## Biaxial strain in the (100) plane needed for a given density in Sr2CuWO6 (I4/m)

Search over biaxial strain in the (100) plane for Sr2CuWO6 (I4/m). Target density: 7.12 g/cm³ ± 0.01 g/cm³. Method PBEsol, program GPAW. Runs are possible only at -1.5, -0.75, 0, +0.75 and +1.5 %.

At 0 % the result is 7.00 g/cm³. Current result: too low. Because stretching a crystal usually lowers its density, -1.5 % is the setting to try next. The run gives 7.12 g/cm³. Close enough to the target of 7.12 g/cm³. Search finished.